**Screening crystals of space group Pm that contain phosphorus by shear modulus**

Candidates from a set of 13 crystals of space group Pm that contain phosphorus are calculated one at a time with PBE in VASP, until one shows a shear modulus of 21.55 GPa within 2.00 GPa. The following table gives the volume per atom of each candidate as obtained in earlier calculations.

```
candidate     volume per atom (Å³)
Al2Ga2Sb2AsP                 26.07
Al2In2SbAs2P                 27.07
In4Sb2AsP                    32.16
Al3GaSb2AsP                  25.97
Al2AsP                       22.14
Al2In2Sb2AsP                 29.05
Al3BP2N2                     13.30
Al4AsP3                      22.17
AlGaSbP                      25.30
AlIn3As3P                    27.11
AlInSbP                      28.02
Al4PN3                       12.72
Al3GaP2N2                    15.21
```

For crystals of space group Pm that contain phosphorus, earlier results link a larger volume per atom to a lower shear modulus in most cases, which directs the search. A first calculation for AlIn3As3P gives 29.86 GPa. This is too high, so we turn to a crystal with a larger volume per atom: Al2In2Sb2AsP, with 29.05 Å³, gives 26.57 GPa. The last two results place the target at a volume per atom of about 32.01 Å³ on a straight line. Nearest among the remaining crystals is In4Sb2AsP (32.16 Å³), which gave 20.94 GPa. This crystal therefore matches the target of 21.55 GPa, and the search stops after three runs.